### Mean nearest-neighbour distance of TiNbCu3 (I4mm) as a function of pressure

The question here is at which pressure the mean nearest-neighbour distance of TiNbCu3 (I4mm) reaches 2.5788 Å, within 0.0010 Å. We answer it with calculations using PET-OMat-S in UPET 0.3.1. Results can be looked up for the settings 0, 1.5, 3 and 4.5 GPa, but not for any intermediate setting.

A first calculation at 0 GPa yields 2.5880 Å.

We know that pressure usually brings the atoms closer together. With the value too high, the next run uses 1.5 GPa and gives 2.5791 Å.

Since this is within the tolerance, the search is complete.